This search goes through 14 crystals that contain hafnium, calculating one band gap at a time with PBEsol in GPAW, until one comes within 0.20 eV of 1.55 eV. For the structure relaxation, PBE was used, which is not the method behind the values shown here. We already have the mean atomic mass for all candidates, as listed below.

| candidate | structure | mean atomic mass (u) |
|---|---|---|
| Hf2TiMoSi4 | Pmmm | 77 |
| Cs2BaHfS4 | P-3m1 | 89 |
| ZrHfGe2O8 | I-4 | 45 |
| MgHfO3 | Cmcm | 50 |
| HfCo2MoSi2 | Pmc2_1 | 75 |
| ZrHfTiMoSi8 | P2 | 53 |
| Hf4PtSi3 | Pm | 124 |
| BaNaHfBiO6 | F-43m | 64 |
| ZrHf3O8 | Cm | 63 |
| ZrHfCuP | P2_1/m | 91 |
| Ba2ZrHfO6 | P4/mmm | 64 |
| HfSi2GeO8 | Pmmm | 36 |
| ZrHf2SnO8 | Cmmm | 58 |
| ZrHf2O6 | Immm | 60 |

Earlier results for crystals that contain hafnium show that those with a higher mean atomic mass mostly have a smaller band gap. We use this to guide the choice of the next candidate. The first candidate is Hf4PtSi3, with a band gap of 0.00 eV. That is too low. Moving to a lower mean atomic mass, we take ZrHfCuP, whose mean atomic mass is 91 u. Its result is 0.00 eV. The value lies below the target. We therefore choose a crystal with a lower mean atomic mass, namely HfCo2MoSi2 (75 u), which gives 0.00 eV. Since the result is below the target, we look for a lower mean atomic mass. ZrHfTiMoSi8, at 53 u, gives 0.00 eV. Too low. The next choice is HfSi2GeO8, with a lower mean atomic mass of 36 u, and it yields 1.53 eV. This result meets the tolerance, so this crystal is the one we wanted.